This search runs through 11 films with (111) faces one by one. It stops at a work function of 2.3 eV, within 0.1 eV. All calculations use r2SCAN in VASP 6.6.1. Each candidate has a mean nearest-neighbour distance from earlier calculations. These are listed below.

```
candidate      crystal structure    film  mean nearest-neighbour distance (Å)
YGa3(111)             Cu3Au type   9.7 Å                               2.9032
ThTl3(111)            Cu3Au type   5.5 Å                               3.1189
Au(111)                      fcc   9.5 Å                               2.9037
TiAl3(111)            Cu3Au type   6.8 Å                               2.7390
Rh(111)                      fcc   8.8 Å                               2.6606
AgAu3(111)            Cu3Au type   7.0 Å                               2.9033
Sr(111)                      bcc   5.4 Å                               3.8973
CuAu3(111)            Cu3Au type   6.9 Å                               2.7708
Ba(111)                      fcc  10.7 Å                               4.4717
Ni3Ge(111)            Cu3Au type   8.1 Å                               2.4680
Rb2SbCl6(111)              Fm-3m  17.5 Å                               2.7402
```

Earlier results for films with (111) faces show a trend. Those with a larger mean nearest-neighbour distance mostly have a smaller work function. This guides the choice.

First up: TiAl3(111), with a calculated work function of 4.6 eV. The value lies above the target. A candidate with a larger mean nearest-neighbour distance is needed. Sr(111), at 3.8973 Å, gives 2.3 eV. This crystal meets the target of 2.3 eV. The search stops.